This section seeks, among 13 crystals that contain tin, one whose longitudinal speed of sound is 3.770 km/s within 0.100 km/s. Each candidate is calculated in turn with SevenNet-l3i5 in SevenNet. Earlier calculations give the mean nearest-neighbour distance of each candidate, as listed below.

```
candidate      structure  mean nearest-neighbour distance (Å)
CuAu2Sn3            R-3c                               2.7363
Sr4Li4Al3Sn         P3m1                               3.1144
Ag3AuSn4            Cmce                               2.8627
Cu4AgAu3Sn4         Amm2                               2.7113
ZrTiSn2O6         P4/mmm                               2.1689
SiSnC2            P6_3mc                               1.9700
Mg2TiSn3O10           Cm                               2.0012
Fe2SnPb3            Fmm2                               2.8418
GeSn         zinc blende                               2.6583
CaZrAu2Sn2           R3m                               2.8240
ZrHfSn2O8             Pm                               2.0627
TiSn3S8             R-3m                               2.5205
ScGaSnO5            P2/m                               1.9681
```

Within crystals that contain tin, earlier results show that the longitudinal speed of sound is mostly lower where the mean nearest-neighbour distance is larger. This tendency guides the selection. Starting with Fe2SnPb3, the calculation gives 3.047 km/s. To bring the value up, the next candidate is GeSn, whose mean nearest-neighbour distance is smaller at 2.6583 Å. The result is 3.707 km/s. With this result inside the tolerance, the search among crystals ends after two runs.